## Searching among crystals of space group I4_1md for a target bulk modulus

Looking for a bulk modulus of 176.59 GPa within 10.00 GPa among 8 crystals of space group I4_1md, calculating one candidate at a time with r2SCAN in VASP.

Earlier calculations give the formation energy for all candidates, collected in this table.

| candidate | formation energy (eV/atom) |
|---|---|
| Ga2TeSe2 | −0.62 |
| TaP | −1.01 |
| NbAs | −0.80 |
| TaAs | −0.63 |
| NbS | −1.09 |
| Ga2TeS2 | −0.70 |
| NbN | −1.35 |
| IrRuO4 | −1.09 |

Earlier work on crystals of space group I4_1md suggests a rule of thumb: where the formation energy is higher, the bulk modulus is mostly lower. We follow it here. NbN goes first and gives 331.97 GPa. Since the value exceeds the target, the next candidate is TaP, whose formation energy is higher at −1.01 eV/atom. Its result is 214.87 GPa. Too high, so we chose NbAs, with a higher formation energy of −0.80 eV/atom. It gives 171.09 GPa. This one fits 176.59 GPa within the tolerance, so the search ends here after three runs.